The task is to find the biaxial strain in the (110) plane that gives SnO2 (rutile) a band gap of 1.576 eV within 0.040 eV. Each run is an r2SCAN calculation in the unnamed code. We can run the calculations at -2, -1, 0, +1 and +2 % and at no other setting.

The first run, at 0 %, gives 1.768 eV. That is too high, and one run does not show which way to go, so the second run is at −2 %. It gives 2.181 eV. A linear estimate from the last two points puts the target near +0.9 %. The closest setting that can be run is +1 %, and it gives 1.563 eV. That is within the tolerance, so the search stops here.

The runs from the description above, listed in the order they were done:

| strain (%) | band gap (eV) |
|---|---|
| 0 | 1.768 |
| −2 | 2.181 |
| 1 | 1.563 |